## Share of Si replaced by Ge required for a chosen lattice parameter c in SiO2 (P6_3/mmc)

At what share of Si replaced by Ge does the lattice parameter c of SiO2 (P6_3/mmc) reach 8.936 Å, within 0.040 Å? We answer this with revPBE+D3(BJ) calculations in VASP. The settings open to us are limited to 0, 25, 50, 75 and 100 %.

We started at 25 %, which gives 8.813 Å. This falls short of the target. To find the direction, a second run at 75 % was needed, and it gives 9.178 Å. From the last two runs, a linear estimate gives roughly 42 %. The run at 50 %, the closest available, yields 8.963 Å. That is within the tolerance of the target, so the search stops here.